Calculations with WC in GPAW 26.7.0 are used to determine the pressure at which Sc2AlGaO6 (Cm) reaches a minimum direct gap of 3.99 eV, allowing a deviation of 0.03 eV. The calculations start from crystal structures that had already been relaxed with PBE. Calculations are available only at 0, 2.5, 5 and 7.5 GPa, so the answer can be given only in terms of these settings.

A first calculation at 0 GPa gives a value of 3.58 eV. The opening run used a setting at the limit of the range, and its value turned out to be too low. This left only one side of the range open, so the search moved on to 2.5 GPa, where the value was 3.76 eV.

A linear estimate based on the last two runs puts the target near 5.7 GPa. Since the closest setting available is 5 GPa, the run is made there, with a result of 3.91 eV. From a straight line through the last two results, the target should be reached at about 6.3 GPa, and the run at the nearest available setting, 7.5 GPa, yields 4.05 eV. The search ends without a setting that meets the tolerance. The target of 3.99 eV lies between the results at the neighbouring settings 5 GPa and 7.5 GPa, yet neither comes close enough, the nearer being 7.5 GPa with 4.05 eV. A straight line between the two results would reach the target at about 6.4 GPa.